Searching crystals of two elements for a wanted band gap

In this part we want to find which of 10 crystals of two elements has a band gap of 7.2 eV, within 0.1 eV. The band gap is calculated for one candidate at a time with HSEsol in VASP. The structures we used were relaxed beforehand with a different method, r2SCAN.

The known mean atomic mass values of the candidates are these:

\begin{tabular}{lrr}
\hline
candidate & structure & mean atomic mass (u) \\
\hline
GaSb & zinc blende & 96 \\
Si5Ge3 & Cmm2 & 45 \\
CdSe & NiAs type & 96 \\
SiO2 & Fd-3m & 20 \\
RuO2 & rutile & 44 \\
WSi2 & I4/mmm & 80 \\
SiGe3 & P-6m2 & 61 \\
SiC & R3m & 20 \\
RuSi & P2\_13 & 65 \\
NbP & I4\_1md & 62 \\
\hline
\end{tabular}

Previous results for crystals of two elements suggest that the mean atomic mass and the band gap tend to move in opposite directions: a higher mean atomic mass mostly means a smaller band gap. We let this guide our choice.

The first candidate is RuSi, and its band gap comes out as 0.7 eV. This is too low, so next we tried a crystal with a lower mean atomic mass: SiO2, whose mean atomic mass is 20 u. It gives 7.2 eV. This matches 7.2 eV within the tolerance, so the search is over.